At which share of Cu replaced by Ag does the formation energy of Cu2O (Pn-3m) reach -0.4907 eV/atom, within 0.0200 eV/atom? This is answered by calculations with r2SCAN in the unnamed code. Runs can be carried out at 0, 25, 50, 75 and 100 %, and at no other setting.

The search starts at 25 %. The result there is -0.4382 eV/atom. The result exceeds the target, but from one run alone the direction of change is unknown. A second run at 75 % gives -0.2589 eV/atom.

From a linear estimate based on the last two runs, the target should be reached at roughly 10 %. The nearest available setting is 0 %, so the next run is made there. It gives -0.4879 eV/atom. Since this value is within the tolerance, no further run is needed. In total, the search took three runs.

The table that follows summarizes every run above, ordered as performed.

```
share replaced (%)  formation energy (eV/atom)
25                                     -0.4382
75                                     -0.2589
0                                      -0.4879
```